Here there are 13 crystals that contain niobium, and the goal is the one whose formation energy comes to -3.276 eV/atom, within 0.100 eV/atom. Each candidate is calculated separately with r2SCAN, using the unnamed plane-wave code.

Here is the mean nearest-neighbour distance for each candidate, taken from earlier calculations:

```
candidate,mean nearest-neighbour distance (Å)
ZrNbO4 (P4/mmm),2.1685
NbN (zinc blende),2.0570
Nb3C2 (P-3m1),2.1740
YNbO4 (Cmmm),2.0229
ZrHfNb2N4 (P-6m2),2.2273
Nb2MoN3 (P-6m2),2.2053
HfNbMo2 (P2/m),2.7542
Ti3NbN4 (Pm-3m),2.1424
NbMoSiC (P3m1),2.3030
Ta3Nb3C4 (P3m1),2.1727
Nb3Ir (Pm-3n),2.6513
TaNbCoRu5 (Immm),2.7114
TiTaNbC3 (P3m1),2.2044
```

What guides the choice is a trend in earlier results for crystals that contain niobium: where the mean nearest-neighbour distance is larger, the formation energy is mostly higher too.

1. The first candidate is NbN, with a formation energy of -0.863 eV/atom.
2. We're above the target, so we pick YNbO4, whose mean nearest-neighbour distance of 2.0229 Å is smaller. That gives -3.292 eV/atom.

So the search stops here, since this crystal is the one we were after, found after two runs.